### A crystal of the required maximum zone-centre phonon frequency without LO shift among crystals of two elements

Using r2SCAN in the unnamed plane-wave code, we calculated the maximum zone-centre phonon frequency without LO shift of one candidate at a time, looking among 11 crystals of two elements for a value of 782 cm⁻¹ within 20 cm⁻¹.

Earlier calculations had given the mean nearest-neighbour distance for every candidate. These values are collected in the following table.

| candidate | structure | mean nearest-neighbour distance (Å) |
|---|---|---|
| CdF2 | P4_2/mnm | 2.213 |
| Hf3Sn | Fm-3m | 3.026 |
| TiMo3 | Cmmm | 2.708 |
| Al3Co | P4/mmm | 2.520 |
| GaN | rock salt | 2.109 |
| VZn3 | Cu3Au type | 2.673 |
| TaW2 | P-3m1 | 2.766 |
| Gd2O3 | P-4m2 | 2.302 |
| HfO2 | Pbcn | 2.036 |
| SeO2 | P2_12_12_1 | 1.676 |
| CrSi2 | P6_422 | 2.452 |

The choice was guided by earlier results for crystals of two elements: among them, a larger mean nearest-neighbour distance mostly came with a lower maximum zone-centre phonon frequency without LO shift.

The search started with VZn3. Its maximum zone-centre phonon frequency without LO shift was 278 cm⁻¹. The last value fell short of the target, so HfO2, with its smaller mean nearest-neighbour distance of 2.036 Å, was calculated next, giving 787 cm⁻¹. With the value inside the tolerance around the target of 782 cm⁻¹, this crystal was the answer, found after two runs.